# Adjusting the biaxial strain in the (001) plane to obtain a chosen volume per atom for TaMo2 (Fmmm)

At which biaxial strain in the (001) plane does the volume per atom of TaMo2 (Fmmm) come to 16.39 Å³, within 0.02 Å³? This is determined here by calculations with MACE-MPA-0, carried out in MACE. Only the settings -0.75, 0, +0.75 and +1.5 % were available for the runs.

Starting from 0 %, the first result is 16.49 Å³. At this point the result is too high. It is known that stretching a crystal usually gives it more volume. This points the search toward -0.75 %, where the value is 16.38 Å³. The result lies within the tolerance, and the search is complete after two runs. If one interpolates between the runs, 16.39 Å³ is obtained exactly at approximately -0.682 %.